I am looking for a crystal among 11 crystals that contain germanium whose density is 2.796 g/cm³, give or take 0.200 g/cm³. Each candidate is calculated separately with PET-OMAD-S in UPET 0.3.1. I start from the mean atomic mass, which is available for all candidates:

```
candidate   structure  mean atomic mass (u)
Mg3ZnGe2O8       R-3m                 29.40
Si2GeP4        P2_1/m                 36.10
Ti2W2Si3Ge       Pmm2                 77.54
GeSnPb3C3          Cm                106.12
Ge4Te3Se         C2/m                 94.04
Si2GeSn2         Imm2                 73.24
ZrSiGeN4           Cm                 35.42
YAlGe            Cmcm                 62.84
GeSn3              Cc                107.19
Si7Ge           P-43m                 33.65
SiGe5Sn2          R3m                 78.58
```

For crystals that contain germanium, earlier results link a higher mean atomic mass to a higher density in most cases. That guided which candidate I took. For Si2GeSn2, the first candidate, I get 4.708 g/cm³. Since the result is above the target, I picked a crystal with a lower mean atomic mass: Si2GeP4, at 36.10 u. It gives 2.764 g/cm³. This crystal meets the criterion, so I stopped after two runs.